The goal is to find the biaxial strain in the (001) plane at which the in-plane stress of Zr2HfNbO8 (P-4m2) comes to −4.4 GPa, give or take 0.8 GPa. The tool for this is PBE, run in Quantum ESPRESSO 7.5. The calculations could be run only at -1.5, -0.75, +0.75 and +1.5 %.

We start at +1.5 %. The result is 7.9 GPa. The value stands too high at this point. Because more stretching needs more tensile stress, the right move is clear. The search goes to −0.75 %. There it finds −4.2 GPa. That is within the tolerance, so the search ends here.